# GeSn (zinc blende) and biaxial strain in the (001) plane: a step-by-step search for a wanted strain normal to the plane

Our question is at what biaxial strain in the (001) plane the strain normal to the plane of GeSn (zinc blende) reaches 1.978 %, allowing a tolerance of 0.300 %. To answer it, we run calculations with PBEsol in VASP. Only -3, -1.5, +1.5 and +3 % are available as settings for the runs, and any answer must be chosen from among them.

Our first calculation, at −3 %, yields 2.828 %.

With a value that is too high, we can use what physics tells us to pick the next setting. In this case a crystal that is stretched in a plane usually gets thinner across it, which points toward −1.5 %, and that setting gives 1.405 %. The target 1.978 % lies between the results for −3 % and −1.5 %, which are neighbouring settings, yet neither result falls within the tolerance. The closer of the two is −1.5 %, with 1.405 %. A straight line between the two results would reach the target at about −2.1 %.